For HfSn2Pb3O9 (P4/mmm), we seek the pressure at which the band gap equals 1.83 eV within 0.04 eV, using PBE calculations in VASP 6.6.1. For reference, the available settings are 0, 2.5, 5 and 10 GPa, and no others.

We begin at 5 GPa, which gives 2.02 eV. Since the result is too high and the direction is not yet known, the next run is at 0 GPa. It yields 1.65 eV.

A straight line through the last two runs reaches the target at about 2.4 GPa. The nearest available setting is 2.5 GPa, which gives 1.84 eV. With this, the target of 1.83 eV is reached within the tolerance, and no further runs are needed.